Which share of S replaced by Se gives ZrHf3S8 (single layer) an electron affinity of 5.261 eV? The tolerance is 0.010 eV. Runs with rev-vdW-DF2 in CP2K settle this. Runs are available only at the following settings: 0, 12.5, 62.5, 75 and 100 %.

A first calculation at 0 % yields 5.544 eV.

The first setting tried was the outermost one available. The value it produced was too high. Only one direction is left open. The next run uses 12.5 % and returns 5.498 eV.

By a linear estimate, the target lies near 77 %. The next run uses 75 %, which is nearest. It gives 5.366 eV.

The last step fell short. Going on to 100 % gives 5.261 eV.

This is close enough to the target. No further runs are needed.

All runs described above appear in the following table. They are given in the order of execution.

```
share replaced (%)	electron affinity (eV)
0	5.544
12.5	5.498
75	5.366
100	5.261
```